We want to find the strain along [001] under uniaxial stress at which NaGa4 (I4/mmm) has a volume per atom of 19.904 Å³, give or take 0.007 Å³. To get there, we run AM05 in SIESTA. The runs are limited to -0.5, 0, +0.5 and +1 %, with nothing in between.

Starting at 0 %, we get 19.804 Å³. The value so far is too low, and we know that stretching a crystal usually gives it more volume. That points us to +0.5 %, which gives 19.851 Å³. A straight line through the last two runs hits the target at about +1.06 %. The nearest setting we can use is +1 %, which gives 19.901 Å³. That's within the tolerance of the target, so we can stop here.

For reference, this is the full list of runs, kept in the order we ran them.

```
strain (%)  volume per atom (Å³)
0                         19.804
0.5                       19.851
1                         19.901
```